The question was which biaxial strain in the (001) plane brings the band gap of Al3GaO6 (Pm) to 5.61 eV, give or take 0.02 eV. I answered it with GLLB-SC runs in GPAW 26.7.0. The structures were relaxed first, with PBEsol. These calculations used them as they were. We can only run it at 0, +0.8, +1.6 and +2.4 %.

First I tried 0 %. The result was 6.00 eV. My first run was at an end of the range. The value came out too high. That leaves settings on one side only, so I moved to +1.6 %. It gives 5.74 eV. A straight line through the last two runs reaches the target at about +2.40 %. The nearest available setting is +2.4 %. It gave 5.62 eV. This lies within the tolerance of the target. The search took three runs.